Finding the thickness of a film with (110) faces that gives MgO (rock salt) a chosen electron affinity

For MgO (rock salt), we look for the thickness of a film with (110) faces that gives an electron affinity of 2.72 eV, to within 0.02 eV. Each run is a PBEsol calculation in GPAW. Only the settings 4.5, 6, 7.4 and 8.9 Å are open to calculation, and no values in between can be tried.

The search opens with a run at 7.4 Å, which gives 2.69 eV. The value is too low, but from one run we cannot tell the direction. So we try 6 Å, which gives 2.73 eV. This result lies within the tolerance, which completes the search.